Out of 12 crystals of three elements, which one has an effective hole mass of 0.609 mₑ within 0.070 mₑ? Candidates are calculated one at a time with PBEsol in Quantum ESPRESSO to answer this.

For each candidate, the minimum direct gap is known from previous calculations and is shown below.

<table>
<tr><th>candidate</th><th>minimum direct gap (eV)</th></tr>
<tr><td>Cd5Te4Se (I-4)</td><td>0.6</td></tr>
<tr><td>Ga3InP4 (R3m)</td><td>1.0</td></tr>
<tr><td>InAlSb2 (F-43m)</td><td>0.5</td></tr>
<tr><td>Al4N3F3 (C2)</td><td>3.1</td></tr>
<tr><td>SrZn2P2 (P-3m1)</td><td>0.9</td></tr>
<tr><td>TaIrSn (half-Heusler)</td><td>1.5</td></tr>
<tr><td>ScGaN2 (R3m)</td><td>2.3</td></tr>
<tr><td>Rb3BrO (Pm-3m)</td><td>0.4</td></tr>
<tr><td>NaBO2 (P2_1/c)</td><td>4.3</td></tr>
<tr><td>AuIrS2 (R-3m)</td><td>1.3</td></tr>
<tr><td>Li3AgH4 (R-3m)</td><td>1.1</td></tr>
<tr><td>Ga5As4P (Cm)</td><td>0.7</td></tr>
</table>

For crystals of three elements, earlier results show that the effective hole mass is mostly larger where the minimum direct gap is larger, so the search follows that trend.

First up is ScGaN2, with a result of 0.835 mₑ. Being too high, this calls for a candidate with a minimum direct gap that is smaller. TaIrSn, at 1.5 eV, gives 0.696 mₑ. Following a linear estimate based on the last two results, a minimum direct gap near 1.0 eV should hit the target. Among the candidates left, Ga3InP4 (1.0 eV) is nearest and gives 0.222 mₑ. A linear estimate from the last two results points to a minimum direct gap of roughly 1.4 eV. The nearest remaining crystal is AuIrS2 (1.3 eV), and its result is 0.587 mₑ. That matches the target of 0.609 mₑ, and the search ends after four runs.